Searching among crystals of space group R3 that contain oxygen for a target elastic constant C33

To find a crystal with an elastic constant C33 of 230 GPa, within 8 GPa, among 9 crystals of space group R3 that contain oxygen, the candidates are calculated successively with MACE-MPA-0+D3(BJ) in MACE 0.3.16.

For each candidate, the mean nearest-neighbour distance has been determined in earlier calculations. These values are collected below.

```
candidate	mean nearest-neighbour distance (Å)
LaLuSc2O6	2.11
LaGaIn2O6	2.08
CsLiNb2O6	2.03
KLiNb2O6	2.00
Li2TaSbO6	1.99
YAlGa2O6	1.95
Li2TiTeO6	1.93
LaScAl2O6	1.97
RbLiNb2O6	2.01
```

For crystals of space group R3 that contain oxygen, earlier results suggest that a larger mean nearest-neighbour distance usually accompanies a lower elastic constant C33, and the candidates are chosen with this in mind.

1. For Li2TiTeO6, the first candidate, the calculation yields 259 GPa.
2. The result lies above the target. A candidate with a larger mean nearest-neighbour distance is therefore selected, namely YAlGa2O6, at 1.95 Å, and its calculation yields 233 GPa.

With this value, the crystal meets the target of 230 GPa and the search is complete after two runs.